The task is to pick out, from 12 crystals of four elements, a crystal whose effective hole mass is 0.348 mₑ within 0.060 mₑ. Candidates are run one after another with RPBE in GPAW 26.7.0. The crystal structures used here come from relaxations done with PBE.

Minimum direct gap for each candidate, from earlier calculations:

| candidate | structure | minimum direct gap (eV) |
|---|---|---|
| Al2GaAsP2 | Cm | 1.682 |
| Ga3In4BN8 | Pm | 0.360 |
| Sr2TiSnO6 | P4/m | 3.027 |
| Mg2SiGeO6 | R3 | 4.664 |
| ScGa2BP4 | Pm | 0.982 |
| Al3Ga3AsP5 | P1 | 1.741 |
| GaCuPCl | R3m | 1.466 |
| Sc3Al3Ga2N8 | P3m1 | 2.672 |
| LuAlBi2O6 | R3 | 3.224 |
| CsGaTeSe | Fmmm | 1.876 |
| TiWBi2O8 | C2 | 2.052 |
| Li2TaNbO6 | P4/m | 2.422 |

Within crystals of four elements, earlier results suggest that a larger minimum direct gap mostly means a larger effective hole mass. Candidates picked with that in mind.

Run 1: TiWBi2O8, with an effective hole mass of 0.702 mₑ.

Result above target. Next candidate GaCuPCl, whose minimum direct gap of 1.466 eV is smaller. It gives 0.393 mₑ.

This crystal meets the target of 0.348 mₑ. Search ended after two runs.